Finding the biaxial strain in the (001) plane that gives Sc2ZnO4 (spinel) the wanted band gap

Here's a search for the biaxial strain in the (001) plane at which Sc2ZnO4 (spinel) has a band gap of 3.076 eV (tolerance 0.001 eV). All runs are PBE, done in VASP. The structures themselves come from an earlier relaxation with PBEsol, not with the method used here. Runs are limited to -2, -1, 0, +1 and +2 %, and no other settings are available.

First run: +1 %, giving 3.028 eV. Too low. With only one point it isn't clear which way to move, so I tried +2 % next and got 2.990 eV. The linear estimate from the last two runs is about -0.3 %. I used the nearest available setting, 0 %, and got 3.068 eV. That moved the right way but not far enough, so the next run is further on, at -1 %. It gives 3.074 eV. Right direction, not enough distance. Going further to -2 % gives 3.076 eV. That sits within the tolerance of the target, so no further runs are needed. Total: five runs.